## Hf2TiVO8 (Cm): finding the right biaxial strain in the (100) plane for a target strain normal to the plane

Looking for the biaxial strain in the (100) plane that puts the strain normal to the plane of Hf2TiVO8 (Cm) at −0.955 % to within 0.200 %, using SevenNet-0 calculations in SevenNet. The available settings are limited to -2, -1, +1 and +2 %, and the answer must be sought among these.

At +2 % the first run comes out at −1.930 %.

With the value too low and knowing that a crystal that is stretched in a plane usually gets thinner across it, we step over to +1 %. That run gives −0.980 %. This falls within the tolerance of the target, and the search ends after two runs.